For InCu7O4 (C2/m), the task is to find the biaxial strain in the (001) plane at which the band gap comes to 0.399 eV, give or take 0.006 eV. The runs were done with PBE+D3(BJ) in CP2K. For the crystal structures, a relaxation with another method, PBEsol, was done first. One thing to be aware of is that the setting cannot be varied freely. Runs are possible at 0, +0.75, +1.5 and +2.25 % and at no other values.

I started at 0 %, which gives 0.365 eV. Starting at an extreme setting has a useful consequence here: the value was too low, so every remaining candidate lies on the same side. The next run used +1.5 % and returned 0.442 eV.

From the last two runs, a linear estimate gives about +0.66 %. Taking the nearest available setting, +0.75 %, the result is 0.402 eV. That is within the tolerance, so the search stops here.